The question addressed here is which of 12 crystals of space group P4/mmm reaches a density of states near the Fermi level of 0.42 states/eV per atom, allowing a deviation of 0.01 states/eV per atom. Candidates were calculated singly with revTPSS in VASP. Before these calculations, all structures were relaxed with LDA.

Each candidate is listed below together with its known mean atomic mass.

\begin{tabular}{lr}
\hline
candidate & mean atomic mass (u) \\
\hline
AlCuPt2 & 120.17 \\
TiNbPb2O6 & 65.12 \\
Al4Ni2AgRh & 54.51 \\
SrNbSeO2 & 58.30 \\
LiIn2AgPt4 & 140.60 \\
In2AgAuPt4 & 164.35 \\
Al4Ni2AgRu & 54.28 \\
In2CuAgPt4 & 147.67 \\
Al4Ni2CuAg & 49.59 \\
Al4CoNi2Ag & 49.01 \\
ZnIn2AgPt4 & 147.90 \\
Al4Ni2AgIr & 65.68 \\
\hline
\end{tabular}

Earlier results for crystals of space group P4/mmm show that those with a higher mean atomic mass mostly have a lower density of states near the Fermi level. This tendency guides the choice of the next candidate.

1. A first calculation on LiIn2AgPt4 yields 0.26 states/eV per atom.
2. The next candidate is Al4Ni2AgIr, selected for its lower mean atomic mass of 65.68 u, since the previous value was too low. Its result is 0.42 states/eV per atom.

The result falls within the tolerance, so this crystal is the one that was looked for, and the search ends after two runs.